**The density of K2ReCl2F4 (P4/mmm) as a function of pressure, with a search for a target value**

Using SevenNet-l3i5 in SevenNet 0.13.0, I searched for the pressure that gives K2ReCl2F4 (P4/mmm) a density of 4.3 g/cm³, within 0.1 g/cm³. Runs were possible only at 0, 1.5, 3 and 4.5 GPa, so the answer is limited to these settings.

The first run, at 0 GPa, gives 3.5 g/cm³. The value so far is too low. Since pressure raises the density, I moved to 1.5 GPa, which gave 3.8 g/cm³. A linear estimate gives about 4.0 GPa. The nearest setting to that is 4.5 GPa, where the result is 4.3 g/cm³. It meets the target of 4.3 g/cm³ within the tolerance, so I made no further runs.

For reference, here are all of these runs in the order in which I carried them out.

| pressure (GPa) | density (g/cm³) |
|---|---|
| 0 | 3.5 |
| 1.5 | 3.8 |
| 4.5 | 4.3 |